Matching a target volume per atom within crystals of space group Cm

I search 10 crystals of space group Cm for a volume per atom of 15.84 Å³ ± 0.60 Å³, calculating one candidate after another with PBEsol in CP2K. The table shows the mean atomic mass, which is known for all candidates.

```
candidate	mean atomic mass (u)
TaNb3Al8	56.29
SiPb2C	113.62
Al8In2Sb5P5	60.46
Sb4Te3Se3	110.68
Ga2B3As2N3	36.37
HfSiCN	58.15
Ti2Pt2SeS7	65.77
CoNi4Pt2RuSi8	63.10
MnCo2Ni4PtB8	43.07
Ta3Si4Ge2C5	61.46
```

Among crystals of space group Cm, a higher mean atomic mass has mostly gone with a larger volume per atom in earlier results. This guides which candidate I try next.

The search begins with SiPb2C, with a volume per atom of 23.87 Å³. The result is above the target. Next is Ti2Pt2SeS7, whose mean atomic mass is lower at 65.77 u. It gives 19.07 Å³. Above the target, so the next candidate should have a lower mean atomic mass. TaNb3Al8, at 56.29 u, gives 16.12 Å³. This crystal meets the target, which ends the search after three runs.